For CoPt (WC type), we search for the pressure at which the change in volume per atom equals −3.4 % within 0.2 %. All runs use PET-OMat-S in UPET. The set of possible settings consists of 2, 4, 6 and 8 GPa and nothing in between.

The first run, at 2 GPa, gives −0.9 %. The run at the extreme setting returns a value above the target. This leaves settings on one side only, and the next candidate there is 6 GPa. It yields −2.8 %. The last two runs, joined by a straight line, reach the target near 7.3 GPa. The run at 8 GPa, the nearest setting, returns −3.9 %. Between the neighbouring settings 6 GPa and 8 GPa the result passes the target −3.4 %, but neither run lands within the tolerance. Of the two, 8 GPa gives the closer value, −3.9 %. Interpolating linearly, we place the target at roughly 7.1 GPa.